Question: which of 16 crystals that contain cadmium has a minimum direct gap of 1.96 eV, within 0.08 eV? The minimum direct gap is calculated with LDA (VWN) in FLEUR MaX-R8.1, one candidate at a time. The structures were relaxed beforehand with r2SCAN, a different method.

The table gives the known mean atomic mass for every candidate.

| candidate | structure | mean atomic mass (u) |
|---|---|---|
| CaCdO2 | P4/mmm | 46 |
| CdS | wurtzite | 72 |
| AlTlCdTe4 | I-4 | 122 |
| Ga2CdSe4 | I-4 | 81 |
| Mg2ZnCdSeS3 | Cm | 50 |
| CdTiO3 | R-3 | 42 |
| CdCl2 | rutile | 61 |
| Mg2ZnCdO4 | R-3m | 36 |
| Cd2SiO4 | I4/mmm | 45 |
| CdSe | wurtzite | 96 |
| CdSiP2 | I-42d | 51 |
| Cd2HgS3 | P3m1 | 87 |
| CdCl2 | Pbcn | 61 |
| CdPbSe2 | R-3m | 119 |
| CdCl2 | Pnnm | 61 |
| GaInCdSe4 | I-4 | 88 |

Earlier results for crystals that contain cadmium show that a higher mean atomic mass mostly goes with a smaller minimum direct gap, which guides the choice.

1. The first candidate, Mg2ZnCdSeS3, gives 1.83 eV.
2. The result is too low. Next comes Cd2SiO4, whose mean atomic mass is lower (45 u). It gives 1.97 eV.

This crystal is the one the search was looking for.